We ask at which biaxial strain in the (001) plane the minimum direct gap of HfSiO4 (I4_1/amd) reaches 7.58 eV, within 0.01 eV, and answer with HSE06 calculations in VASP. Runs are available at -1, -0.5, 0, +0.5 and +1 % and at no other setting.

A first calculation at 0 % gives 7.64 eV. The result is too high. One point does not fix the direction, so we test -0.5 %, which yields 7.71 eV. The linear estimate from the last two runs points to about +0.43 %, so we run at +0.5 %, the closest available setting. It yields 7.59 eV. With this the search reaches 7.58 eV within the tolerance and stops.